### Matching a wanted band gap among crystals that contain tin

Which of 11 crystals that contain tin has a band gap of 1.48 eV, within 0.09 eV? To answer this, the candidates are calculated one at a time with PBE in PySCF.

The table below lists the mean atomic mass of each candidate. These values are already known.

| candidate | structure | mean atomic mass (u) |
|---|---|---|
| Ge6SnPb | Pm | 95 |
| Cs2SnCl6 | Fm-3m | 66 |
| Cs2SnI4Cl2 | I4/mmm | 107 |
| ZnNiRuSn | P4mm | 86 |
| FeSn | P6/mmm | 87 |
| K2SnBr6 | P4/mnc | 75 |
| GeSn2Pb3 | P3m1 | 155 |
| BaTiSnPbO6 | Imm2 | 61 |
| Ba2TiSnO6 | Amm2 | 54 |
| Cs2SnICl5 | I4mm | 77 |
| AgSn2 | fluorite | 115 |

The choice is guided by earlier results. For crystals that contain tin, those with a higher mean atomic mass mostly show a smaller band gap.

1. AgSn2 is the first candidate. Its band gap is 0.00 eV.
2. This lies below the target. A crystal with a lower mean atomic mass is tried next: K2SnBr6, at 75 u. The result is 1.47 eV.

This is the crystal that was looked for. The search ends here.